For FeCo2Ni (P4/mmm), the aim is to locate the biaxial strain in the (001) plane at which the volume per atom equals 10.77 Å³ within 0.01 Å³. The runs below were done with PBEsol in VASP. For this question the available runs cover 0, +1.2, +2.4 and +3.6 % only.

The first run, at 0 %, gives 10.57 Å³. The value so far is too low, and since stretching a crystal usually gives it more volume, the next setting to try is +1.2 %, which gives 10.68 Å³. A straight line through the last two runs reaches the target at about +2.2 %. The nearest available setting is +2.4 %, which gives 10.77 Å³. With this the result falls inside the tolerance, so no further runs are needed.